This search asks which shear strain between [110] and [001] gives TiO2 (rutile) a mean nearest-neighbour distance of 1.921 Å, within 0.001 Å. The calculations are done with LDA in CP2K. Runs can be done at 0, +1.8, +3.6 and +5.4 %, but not at any setting in between or beyond.

The first run, at 0 %, gives 1.928 Å. The value from the first run, taken at one end of the settings, is too high. Settings on one side are all that is left to try. Next comes +3.6 %, giving 1.921 Å. That meets the target of 1.921 Å. The search is complete after two runs.